For Co3NiSi8 (Cmmm), we look for the biaxial strain in the (001) plane that brings the density to 5.18 g/cm³, within 0.01 g/cm³. Each setting is calculated with PET-MAD-S 1.6, using UPET. Possible runs are restricted to the settings -1.6, -0.8, 0, +0.8 and +1.6 %.

We start at 0 % and obtain 5.08 g/cm³. Current value: too low. Because stretching a crystal usually lowers its density, the search moves toward -0.8 %. Result: 5.13 g/cm³. A straight line through the last two runs reaches the target at about -1.60 %. The nearest available setting is -1.6 %, which gives 5.18 g/cm³. Since this lies within the tolerance, the setting is accepted and the search ends.